Goal: a density of 5.769 g/cm³ for ZrTiSi2Ge2 (C2), within 0.020 g/cm³, by adjusting the biaxial strain in the (001) plane. Calculations: r2SCAN, GPAW 26.7.0. Runs are possible at 0, +1, +2 and +3 % and at no other settings.

First run: 0 %, result 5.825 g/cm³.

The result so far is too high. Since stretching a crystal usually lowers its density, I moved to +1 %, which gives 5.732 g/cm³.

The search ends without a match. The target of 5.769 g/cm³ lies between the results for 0 % and +1 %, which are neighbouring settings, but neither is within the tolerance. The closest is +1 %, with 5.732 g/cm³. A straight line between the two results reaches the target at about +0.6 %.